For Ba2FePbO6 (Fm-3m), the question is which pressure yields a mean nearest-neighbour distance of 2.191 Å, within 0.004 Å. The answer is sought through PET-OMat-S calculations performed with UPET 0.3.1. Results can be obtained at 0, 3, 6, 9 and 12 GPa. Intermediate or additional settings are not available.

Starting at 0 GPa, the value obtained is 2.211 Å. At this stage the result is too high. It is known that pressure usually brings the atoms closer together. The search therefore moves to 6 GPa, where the value is 2.169 Å.

A linear estimate from the last two results places the target near 2.9 GPa. At 3 GPa, the closest setting available, the value is 2.189 Å. With this result inside the tolerance, the search stops.